Search over pressure for a target volume per atom of HfV4Se5S5 (P3m1)

Goal: a volume per atom of 18.05 Å³ (tolerance 0.07 Å³) for HfV4Se5S5 (P3m1), by adjusting the pressure. Method: PBE+D3(BJ) in GPAW 26.7.0. Only the settings 0, 1, 2 and 4 GPa are open to me for calculations.

The first run, at 2 GPa, gave 17.69 Å³. At this point the result is too low. I know that pressure lowers the volume per atom, so the next setting to try is 1 GPa. It gave 18.07 Å³. The result lies within the tolerance of the target, so no further runs are needed. The exact target of 18.05 Å³ corresponds to roughly 1.05 GPa, interpolated between the runs.